Problem: which of 11 crystals that contain arsenic has a mean nearest-neighbour distance of 2.434 Å, to within 0.010 Å? We calculate the mean nearest-neighbour distance with LDA in CP2K, one candidate at a time.

Below is the mean atomic mass of each candidate, known before the search starts.

| candidate | mean atomic mass (u) |
|---|---|
| Al4AsN3 (P3m1) | 28 |
| MgSiAs2 (P3m1) | 51 |
| Cu3AsSe4 (P-43m) | 73 |
| Al2In2AsP3 (P3m1) | 56 |
| Al3BAs2P2 (Fmm2) | 38 |
| GaAl3As4 (P-4m2) | 56 |
| CrAs (NiAs type) | 63 |
| In3AsP2 (Imm2) | 80 |
| Al3Ga2As2P3 (R3m) | 46 |
| Ga4As3P (Pmm2) | 67 |
| Al4GaIn3As8 (Amm2) | 70 |

Previous results for crystals that contain arsenic indicate that the mean nearest-neighbour distance is mostly larger when the mean atomic mass is higher. That helps us choose among the candidates.

The first calculation, for MgSiAs2, gives 2.369 Å. With the value too low, the next choice is Al2In2AsP3, which has a higher mean atomic mass of 56 u and gives 2.432 Å. That makes it the crystal we set out to find.